Problem: at which pressure does the band gap of KTaS3 (R3m) reach 0.320 eV, within 0.030 eV? We answer this with r2SCAN calculations in VASP. Calculations are available only at the following settings: 0, 2, 4, 6 and 8 GPa.

To start, we try 0 GPa, which gives 0.781 eV. Here the first result is too high, and it came from an extreme setting. That leaves settings on one side only. Taking 2 GPa next, we obtain 0.593 eV. From a linear estimate based on the last two results, the target lies near 4.9 GPa. At 4 GPa, the closest setting, the result is 0.446 eV. Next, a straight line through the two latest points suggests about 5.7 GPa. The nearest available choice, 6 GPa, yields 0.331 eV. That value lies close enough to the target of 0.320 eV, and the search stops after four runs.